Setting the volume per atom of MgZn3O4 (P3m1) through the choice of biaxial strain in the (0001) plane

We look for the biaxial strain in the (0001) plane that brings the volume per atom of MgZn3O4 (P3m1) to 11.65 Å³, to within 0.02 Å³, with rigid-ion Morse calculations run in LAMMPS 22 Jul 2025. No setting other than -3.6, -2.4, -1.2 and 0 % can be run.

Starting point: 0 %, giving 11.73 Å³. The value so far is too high. Since stretching a crystal usually gives it more volume, the next setting is −1.2 %, which gives 11.64 Å³. The result is close enough to 11.65 Å³, and the search ends here.